Search over share of Cd replaced by Zn for a set volume per atom of CdS (zinc blende)

The volume per atom of CdS (zinc blende) should come to 22.551 Å³ (tolerance 0.300 Å³). The share of Cd replaced by Zn is varied, and each setting is calculated with PBEsol in Quantum ESPRESSO. The available settings are 0, 25, 50, 75 and 100 %, and no others can be run.

At 75 % the result is 20.458 Å³. With the value below target, the next run goes to 100 % to see the trend. It gives 19.165 Å³.

Drawing a straight line through the two latest results points to roughly 35 %. At 25 %, the nearest setting, the value is 23.273 Å³. Results at 25 % and 75 % lie on either side of the target. Next, 50 %: 21.814 Å³. Between 25 % and 50 % the result passes 22.551 Å³, yet both miss the tolerance. There is no setting in between. Best available: 25 %, giving 23.273 Å³. By a straight line between the two, the target would be reached at roughly 37 %.

Below are the runs, in the order they were done.

| share replaced (%) | volume per atom (Å³) |
|---|---|
| 75 | 20.458 |
| 100 | 19.165 |
| 25 | 23.273 |
| 50 | 21.814 |